Goal: a formation energy of -0.68 eV/atom, within 0.05 eV/atom, among 12 crystals that contain niobium. Candidates are run singly with PBE in Quantum ESPRESSO 7.5.

Each candidate's mean atomic mass is known in advance:

| candidate | structure | mean atomic mass (u) |
|---|---|---|
| NbPO5 | P4/nmm | 29.1 |
| HfNbGe2O6 | P4/mmm | 51.3 |
| Ta2Nb2WMoN6 | P-6 | 76.0 |
| TaNb3P3C | R3m | 70.6 |
| Hf5Nb3N8 | P2/m | 80.2 |
| Ti2Nb5 | C2/m | 80.0 |
| HfNb2MoN4 | Cm | 64.5 |
| Zr7NbC4 | R3m | 65.0 |
| Nb2VCN2 | I4mm | 46.1 |
| Ti3NbC4 | R-3m | 35.6 |
| ZrNb2V2N5 | Imm2 | 44.9 |
| NbAl2Ru3 | P-3m1 | 75.0 |

In earlier results for crystals that contain niobium, the mean atomic mass and the formation energy mostly rise together. A candidate with a higher mean atomic mass is therefore expected to have a higher formation energy.

TaNb3P3C is calculated first and gives -0.61 eV/atom. Zr7NbC4 follows, chosen for its lower mean atomic mass of 65.0 u. Result: -0.67 eV/atom. The result lies within the tolerance, so the search stops at this crystal.